Which of 12 films with (100) faces has a minimum direct gap of 0.98 eV within 0.09 eV? To answer this, the minimum direct gap was calculated candidate by candidate using LDA in VASP.

Values of the mean nearest-neighbour distance from earlier calculations are collected below for all candidates.

| candidate | crystal structure | film | mean nearest-neighbour distance (Å) |
|---|---|---|---|
| Sc3Ga2N5(100) | C2/m | 7.0 Å | 2.016 |
| NaAlSi(100) | P4/nmm | 4.1 Å | 2.567 |
| Al2InAs3(100) | I-4m2 | 8.2 Å | 2.459 |
| Ag2HgSiTe4(100) | I-42m | 6.2 Å | 2.550 |
| AlGaO3(100) | C2/m | 17.3 Å | 1.830 |
| ScInN2(100) | C2/m | 20.4 Å | 2.220 |
| SnO2(100) | I4_1/amd | 8.0 Å | 1.998 |
| SnSiO4(100) | P-42_1m | 8.9 Å | 1.789 |
| TaAlO4(100) | I-4m2 | 5.7 Å | 1.837 |
| Al3AsP2(100) | Imm2 | 3.9 Å | 2.303 |
| ZrHfO4(100) | Pmmn | 3.5 Å | 1.970 |
| AlGa3O6(100) | – | 12 Å, Al at the surface | 1.841 |

Among films with (100) faces, a larger mean nearest-neighbour distance has mostly gone with a smaller minimum direct gap in earlier results, and the selection was made accordingly.

1. First, AlGa3O6(100) was calculated. The result is 2.74 eV.
2. Since the value exceeds the target, Al3AsP2(100) was taken next because of its larger mean nearest-neighbour distance of 2.303 Å. The result is 2.24 eV.
3. To lower the result, a candidate with a larger mean nearest-neighbour distance was selected: NaAlSi(100), with 2.567 Å. It gives 0.29 eV.
4. A straight line through the last two results puts the target at a mean nearest-neighbour distance of about 2.474 Å. Of the remaining candidates, Al2InAs3(100) (2.459 Å) comes nearest and gives 1.37 eV.
5. Connecting the last two results by a straight line gives a mean nearest-neighbour distance of about 2.498 Å for the target. The next candidate, Ag2HgSiTe4(100) (2.550 Å), gives 0.93 eV.

This crystal meets the criterion, and the search stops here.